I looked for the biaxial strain in the (10-10) plane at which CdZnS2 (P6_3mc) has an in-plane stress of -3.23 GPa, within 0.30 GPa. The runs used Stillinger-Weber in LAMMPS. The calculations can only be done at -2, -1, +1 and +2 %, so those are the values to pick from.

At +1 %, the result was 1.40 GPa.
The value is too high. From physics, more stretching needs more tensile stress. So the next run uses -1 %. The result is -1.56 GPa.
A linear estimate from the last two runs puts the target near -2.1 %. I used -2 %, the closest setting available. The result was -3.21 GPa.
This lies within the tolerance of the target. The search took three runs.